Finding the strain along [110] under uniaxial stress that gives LiMg6GaO8 (P4/mmm) a chosen volume per atom

Using CHGNet 0.3.0 in the chgnet package, we look for the strain along [110] under uniaxial stress that brings the volume per atom of LiMg6GaO8 (P4/mmm) to 9.599 Å³, within 0.009 Å³. Any answer must be taken from the settings that can actually be run, which are -2, -1, 0, +1 and +2 %.

A first calculation at 0 % yields 9.560 Å³. The value so far is too low. Since stretching a crystal usually gives it more volume, the next run moves to +2 %, which gives 9.653 Å³. From a straight line through the last two runs, the target should lie near +0.8 %. A run at +1 %, the nearest setting on offer, gives 9.605 Å³. The result lies within the tolerance, which ends the search after three runs.